Which of 11 crystals of the Cu3Au type has a longitudinal speed of sound of 4.98 km/s, within 0.09 km/s, is determined by calculating the longitudinal speed of sound of one candidate at a time with PBEsol in the unnamed plane-wave code. For each candidate, the volume per atom from earlier calculations is given in the following table.

\begin{tabular}{lr}
\hline
candidate & volume per atom (Å³) \\
\hline
Fe3Pt & 12.386 \\
FeIr3 & 13.144 \\
NiPt3 & 13.986 \\
CoPt3 & 14.045 \\
FePt3 & 14.348 \\
Ru3Mo & 13.818 \\
MnPd3 & 14.315 \\
Cd3Pd & 18.016 \\
LaIn3 & 26.012 \\
CoAg3 & 15.274 \\
Ti3Au & 16.227 \\
\hline
\end{tabular}

The selection relies on a trend seen in earlier results for crystals of the Cu3Au type: a larger volume per atom mostly accompanies a lower longitudinal speed of sound. The first candidate is Cd3Pd, with a calculated longitudinal speed of sound of 3.73 km/s. Since the value falls short of the target, the search moves to a smaller volume per atom and takes FeIr3 (13.144 Å³). Its result is 5.86 km/s. A linear estimate from the last two results puts the target near a volume per atom of 15.157 Å³. The nearest remaining candidate is CoAg3 (15.274 Å³), which yields 4.18 km/s. A straight line through the last two results places the target at a volume per atom of about 14.260 Å³. Of the remaining candidates, MnPd3 comes closest, at 14.315 Å³, and gives 5.04 km/s. MnPd3 meets the target with 5.04 km/s, after four runs.